Target: ionisation energy = 4.73 eV ± 0.10 eV. Candidates: 12 films with (110) faces. Method: PBEsol in the unnamed code, one candidate per run. Known band gap of the candidates (earlier calculations):

```
candidate,crystal structure,film,band gap (eV)
GaAlAs2(110),I-42d,14.0 Å,0.712
LaH3(110),Fm-3m,9.7 Å,0.544
Sc2Si2O7(110),C2/m,10.1 Å,4.243
AgGaS2(110),I-42d,10.0 Å,1.657
SiO2(110),C222_1,13.0 Å,1.716
TlBi(110),zinc blende,4.8 Å,0.372
MgO(110),–,"10 Å, Mg at the surface",2.108
BeSnP2(110),I-42d,7.6 Å,0.617
Pb2SeS(110),P2/m,3.7 Å,0.441
InP(110),zinc blende,10.4 Å,0.996
AlGa2Sb3(110),C222_1,17.4 Å,0.564
HfSiO4(110),I4_1/amd,4.7 Å,4.015
```

For films with (110) faces, earlier results indicate that the ionisation energy is mostly higher where the band gap is larger. The search uses this as a guide.

Starting with InP(110), the calculated ionisation energy is 5.19 eV. The result exceeds the target. The next candidate has a smaller band gap: AlGa2Sb3(110) (0.564 eV), giving 4.66 eV. With this result the crystal matches the target of 4.73 eV within the tolerance, and the search stops.